The aim is to find, among 11 crystals that contain bromine, a crystal whose volume per atom is 27.59 Å³ within 0.30 Å³. We calculate one candidate after another, using PBEsol+D3(BJ) in SIESTA.

The mean atomic mass needs no new calculation. The values for all candidates are these:

\begin{tabular}{lrr}
\hline
candidate & structure & mean atomic mass (u) \\
\hline
Cd3Br4F2 & I4/mmm & 77 \\
Bi4AsSe4Br & C2/m & 131 \\
Na2BrCl & P4/mmm & 40 \\
NaBr & rock salt & 51 \\
Bi4AsTe3SeBr & Cm & 145 \\
LiBiBr2Cl2 & Cmmm & 74 \\
Bi4AsTe4Br & C2/m & 150 \\
Zn6P3BrCl2 & P31m & 53 \\
Cd3BrCl3F2 & Fmm2 & 62 \\
CsRbTl2BrCl5 & Imm2 & 88 \\
Bi4AsTe2Se2Br & Cm & 140 \\
\hline
\end{tabular}

Previous results for crystals that contain bromine point to a simple trend, in which those with a higher mean atomic mass mostly also have a larger volume per atom. The choice of candidates follows this trend. The first candidate is NaBr, and its volume per atom comes out as 24.55 Å³. Too low, so we move to a higher mean atomic mass and try CsRbTl2BrCl5 (88 u). Its result is 33.42 Å³. Going by a linear estimate through the last two results, the target lies at a mean atomic mass near 64 u. Among the remaining crystals, Cd3BrCl3F2 is closest with 62 u, and it gives 26.55 Å³. Drawing a straight line through the last two points, we expect the target at a mean atomic mass of roughly 66 u. LiBiBr2Cl2, with 74 u, is nearest among those left. Its result is 27.48 Å³. The value agrees with the target within the tolerance, and the search is complete after four runs.